Adjusting the share of Sc replaced by Al to set the band gap of YSc5N6 (C2/m)

Using PBE in VASP, we look for the share of Sc replaced by Al at which the band gap of YSc5N6 (C2/m) equals 1.4 eV to within 0.1 eV. For this question the available settings are 0, 20, 60, 80 and 100 %. Intermediate values cannot be run.

Our starting point is 100 %, which gives 2.0 eV.

Because the first run already sat at the end of the range and came out too high, every remaining setting lies on one side of it. We therefore continued with 80 % and obtained 1.4 eV.

This is within the tolerance, so the search ends here.